Finding the biaxial strain in the (001) plane that gives GaIn2S3 (Immm) a chosen mean nearest-neighbour distance

For GaIn2S3 (Immm), the task is to find the biaxial strain in the (001) plane at which the mean nearest-neighbour distance equals 2.7383 Å to within 0.0005 Å. The runs below are PET-OMat-S calculations done in UPET. Calculations are available at -1.5, -0.75, 0, +0.75 and +1.5 % and at no other settings.

We start at -0.75 %. This gives 2.7399 Å.

To correct a value that is too high, we use the fact that stretching a crystal usually moves its atoms apart. This leads to -1.5 %, and the run gives 2.7386 Å.

This is within the tolerance, so the search ends after two runs.